# Picking one crystal from crystals of space group P-4m2 by its volume per atom

Target: a volume per atom of 14.257 Å³, within 0.600 Å³, among 14 crystals of space group P-4m2. Calculations run one candidate at a time, with r2SCAN in VASP 6.6.1.

The table gives the mean atomic mass of each candidate, known in advance.

```json
[
  {"candidate": "Ga3AgAs2Te2", "mean atomic mass (u)": 90.3},
  {"candidate": "ZrGe3O8", "mean atomic mass (u)": 36.4},
  {"candidate": "Mg3Zn3Se4S2", "mean atomic mass (u)": 54.1},
  {"candidate": "CdPbP2", "mean atomic mass (u)": 95.4},
  {"candidate": "Hf2NiPtGe2", "mean atomic mass (u)": 126.0},
  {"candidate": "In4SbAsP2", "mean atomic mass (u)": 89.7},
  {"candidate": "Ti8N5", "mean atomic mass (u)": 34.8},
  {"candidate": "PtSnS4", "mean atomic mass (u)": 73.7},
  {"candidate": "AlBSb2", "mean atomic mass (u)": 70.3},
  {"candidate": "HfWS4", "mean atomic mass (u)": 81.8},
  {"candidate": "B2SbN", "mean atomic mass (u)": 39.3},
  {"candidate": "AlCo2SiGe2", "mean atomic mass (u)": 53.0},
  {"candidate": "HfPbO4", "mean atomic mass (u)": 74.9},
  {"candidate": "Mg2Cu2SnSb", "mean atomic mass (u)": 69.4}
]
```

Guide for the choice: in earlier results for crystals of space group P-4m2, mean atomic mass and volume per atom mostly rise together, a higher mean atomic mass with a larger volume per atom.

Starting with Ga3AgAs2Te2: 26.518 Å³. Since the value is too high, B2SbN is tried next for its lower mean atomic mass of 39.3 u. It gives 11.995 Å³. A straight line through the last two results puts the target at a mean atomic mass of about 47.2 u. Of those left, AlCo2SiGe2 comes nearest (53.0 u) and gives 13.937 Å³. This is the crystal sought, and the search ends.